**Finding the right biaxial strain in the (001) plane for a chosen density in SrFe2P4O14 (P-1)**

We look for the biaxial strain in the (001) plane that gives SrFe2P4O14 (P-1) a density of 3.644 g/cm³, within 0.010 g/cm³. Each run is a PBEsol calculation in VASP 6.6.1. Runs were possible at a fixed set of settings only. These were -3, -1.5, 0, +1.5 and +3 %.

A first calculation at -1.5 % gives 3.581 g/cm³. It is known that stretching a crystal usually lowers its density. With the value too low, the search turns to -3 %. The result there is 3.642 g/cm³. That is within the tolerance, and the search ends.